Selecting a crystal by band gap from crystals of 5 elements

This section looks among 8 crystals of 5 elements for one whose band gap lies within 0.20 eV of 3.19 eV. Each candidate was calculated in turn with HSE06 in VASP. The structures used here had previously been relaxed with PBE. For all candidates the mean atomic mass is known beforehand, as shown here.

```
candidate	structure	mean atomic mass (u)
K2NaLiAu4S4	Imm2	85.4
HfSiGeSnO8	Pmmm	43.8
BaSrMnCoO5	Pmmm	46.5
MnH4BrClO2	Cm	22.9
BaCaZrTiO6	F-43m	41.2
Cs2KScV2O8	P3m1	41.4
Ba3Sr3Pb2SO	I-42m	113.7
CsKAgSbCl6	F-43m	61.4
```

Among crystals of 5 elements, a higher mean atomic mass has mostly gone with a smaller band gap in earlier results. This guided the choice of candidates. A first calculation for CsKAgSbCl6 gave 2.26 eV. The value was too low. BaSrMnCoO5 has a lower mean atomic mass (46.5 u) and gave 0.00 eV. Contrary to the rule, BaSrMnCoO5 took the value further from the target, which shows that the mean atomic mass alone does not decide. To bring the value up, I chose MnH4BrClO2, whose mean atomic mass is lower at 22.9 u. Its result was 4.60 eV. As the result was above the target, the next candidate needed a higher mean atomic mass. HfSiGeSnO8, with 43.8 u, gave 3.00 eV. This crystal is the one that was sought, and the search ended after four runs.